### Searching among crystals of three elements for a given band gap

Calculations with SCAN in VASP 6.6.1 are used to search 8 crystals of three elements for one whose band gap comes to 1.78 eV, allowing a deviation of 0.08 eV, with one candidate calculated at a time. The crystal structures used in these calculations had previously been relaxed with PBEsol. The search can draw on the mean atomic mass, known for every candidate and set out in the table below.

| candidate | structure | mean atomic mass (u) |
|---|---|---|
| PtWTe4 | P-3m1 | 148.2 |
| Sr2TeS | R-3m | 83.7 |
| LaSO | Cmce | 62.3 |
| Y2Sc3N5 | R-3m | 38.3 |
| Pt2IN | P-4m2 | 132.8 |
| ZrTiGe2 | Pmma | 71.1 |
| TaSiC2 | R3m | 58.3 |
| CuScO2 | R-3m | 35.1 |

Previous results for crystals of three elements suggest an opposing trend: where the mean atomic mass is higher, the band gap is mostly smaller, and the search draws on this.

1. The first crystal calculated is Pt2IN, which gives 0.00 eV.
2. Because the value is below the target, LaSO is tried next, since its mean atomic mass of 62.3 u is lower. It returns 1.83 eV.

It follows that this is the crystal being looked for, found after two runs.